Calculations with PBEsol in VASP are used to identify, among 13 crystals that contain zirconium, a crystal with a bulk modulus of 228.22 GPa, within 4.00 GPa. Candidates are taken one at a time. Values of mean nearest-neighbour distance from earlier calculations are available for all candidates and are given below.

```
candidate	structure	mean nearest-neighbour distance (Å)
ZrW	Cmmm	2.85
ZrCd2	cubic Laves	2.95
SrZrO3	Pnma	2.18
ZrRh3	Cu3Au type	2.76
ZrNb2	cubic Laves	2.90
YZr3B8	P6/mmm	2.06
ScZrRu2	P4/mmm	2.77
ZrTaSi2	R-3m	2.59
ZrTa3C4	Pm-3m	2.25
Zr2GeSnO8	Cmm2	1.98
ZrTi2SiO8	Cmmm	1.88
ZrNb3Al2C2	P3m1	2.36
ZrO2	Pca2_1	2.07
```

In selecting candidates, use was made of the observation that crystals that contain zirconium with a larger mean nearest-neighbour distance mostly have a lower bulk modulus, according to earlier results. ZrNb2 is calculated first and gives 149.70 GPa. To raise the result, a candidate with a smaller mean nearest-neighbour distance is selected: ZrNb3Al2C2 (2.36 Å), giving 171.09 GPa. Since the result is too low, ZrTi2SiO8 is chosen next for its smaller mean nearest-neighbour distance of 1.88 Å. Its calculated value is 229.80 GPa. Its value lies within the tolerance, and it is thus the crystal sought.